The search varies the pressure until the volume per atom of Cr4AlCuS8 (F-43m) matches 16.93 Å³ within 0.09 Å³, using PBE in VASP. Runs are possible at 0, 4, 8 and 12 GPa only.

The initial setting is 0 GPa, and the result is 17.66 Å³. So far the result is too high, and pressure lowers the volume per atom. The next run therefore uses 8 GPa and yields 16.41 Å³. A straight line through the last two runs reaches the target at about 4.7 GPa. The nearest available setting is 4 GPa, and it gives 16.97 Å³. This result is close enough to 16.93 Å³, and the search ends after three runs.